# Biaxial strain in the (001) plane needed for a given density in IrRuSiGe (P4mm)

For IrRuSiGe (P4mm), the aim is to locate the biaxial strain in the (001) plane at which the density equals 12.07 g/cm³ within 0.01 g/cm³. The runs below were done with r2SCAN in the unnamed plane-wave code. For this question the available runs cover -1, -0.5, 0, +0.5 and +1 % only.

Starting at 0 %, the calculation gives 12.13 g/cm³. So far the result is too high. It is known that stretching a crystal usually lowers its density, so +1 % is the natural next step, and it gives 12.01 g/cm³. A straight line through the last two runs reaches the target at about +0.50 %. The nearest available setting is +0.5 %, which gives 12.07 g/cm³. The result lies within the allowed deviation from the target, so the search ends after three runs.

For reference, every run mentioned so far appears below, in the sequence in which it was performed.

```
strain (%),density (g/cm³)
0,12.13
1,12.01
0.5,12.07
```